Among 16 films that contain scandium, we looked for a crystal whose ionisation energy came to 9.54 eV, to within 0.20 eV, running HSE06 in VASP 6.6.1 for one candidate at a time. We did not relax the structures in these runs. That had been done beforehand with r2SCAN.

From earlier calculations we already had the band gap of each candidate, listed below.

<table>
<tr><th>candidate</th><th>crystal structure</th><th>film</th><th>band gap (eV)</th></tr>
<tr><td>Sc2AlIn3N6(010)</td><td>C2/m</td><td>14.4 Å</td><td>1.238</td></tr>
<tr><td>ScAsO4(110)</td><td>I4_1/amd</td><td>7.1 Å</td><td>5.216</td></tr>
<tr><td>ScN(110)</td><td>zinc blende</td><td>10.3 Å</td><td>2.404</td></tr>
<tr><td>Sc2O3(0001)</td><td>R-3c</td><td>7.2 Å</td><td>6.642</td></tr>
<tr><td>Sc3InN4(100)</td><td>I4/mmm</td><td>4.5 Å</td><td>2.274</td></tr>
<tr><td>ScInN2(110)</td><td>P4/mmm</td><td>6.8 Å</td><td>0.555</td></tr>
<tr><td>ScAl3N4(11-20)</td><td>P3m1</td><td>6.4 Å</td><td>3.673</td></tr>
<tr><td>Sc2Ge2Te4Se(010)</td><td>Cm</td><td>8.6 Å</td><td>1.600</td></tr>
<tr><td>MgScGaO4(11-20)</td><td>R3m</td><td>6.6 Å</td><td>4.741</td></tr>
<tr><td>Y4ScAs5(100)</td><td>I4/m</td><td>9.0 Å</td><td>0.382</td></tr>
<tr><td>ScNbO4(001)</td><td>P2/c</td><td>10.1 Å</td><td>4.578</td></tr>
<tr><td>ScAlN2(110)</td><td>P4/mmm</td><td>15.0 Å</td><td>2.274</td></tr>
<tr><td>Sc5InN6(100)</td><td>C2/m</td><td>6.8 Å</td><td>1.932</td></tr>
<tr><td>Sc3AlInN5(010)</td><td>Imm2</td><td>6.7 Å</td><td>2.071</td></tr>
<tr><td>ScOF(010)</td><td>P2_1/c</td><td>5.1 Å</td><td>3.524</td></tr>
<tr><td>Sc4InN5(010)</td><td>Immm</td><td>4.5 Å</td><td>2.173</td></tr>
</table>

Earlier work on films that contain scandium had shown that a larger band gap mostly meant a higher ionisation energy, so we chose accordingly.

The search began with ScAl3N4(11-20), at 5.78 eV. To bring the value up, the next pick had a larger band gap. It was Sc2O3(0001), whose band gap was 6.642 eV, and the result was 9.45 eV. That matched the target of 9.54 eV, and the search ended after two runs.